Calculations with PET-OMat-S in UPET 0.3.1 are used to find the pressure at which Ba3Ti2SnO9 (P4/mmm) attains a lattice parameter a of 3.9783 Å, to within 0.0060 Å. Calculations are available only at the settings 0, 4, 8 and 16 GPa.

At 0 GPa, the initial run gives 4.0918 Å. The value obtained so far is too high. Since pressure usually shortens the lattice parameters, the next run uses 8 GPa, which gives 4.0270 Å.

By a linear estimate through the last two points, the target lies at about 14.0 GPa. The next run therefore uses 16 GPa and gives 3.9745 Å. The target of 3.9783 Å is thereby met within the tolerance, and the search ends after three runs.

In the order in which they were performed, the runs are as follows.

```
pressure (GPa)	a (Å)
0	4.0918
8	4.0270
16	3.9745
```